This section looks for the biaxial strain in the (001) plane at which the strain normal to the plane of Si3CO8 (C2) is 0.281 %, within 0.020 %. All runs use PBEsol in the unnamed code. Calculations can be carried out only at the following settings: -1.5, -0.75, +0.75 and +1.5 %.

A first run at +0.75 % yields -0.072 %. Physically, a crystal that is stretched in a plane usually gets thinner across it. The value so far being too low, the next run uses -0.75 % and produces 0.144 %. The last two runs, joined by a straight line, put the target near -1.70 %. -1.5 % is the closest available setting and gives 0.286 %. Here the result falls within the tolerance, which concludes the search.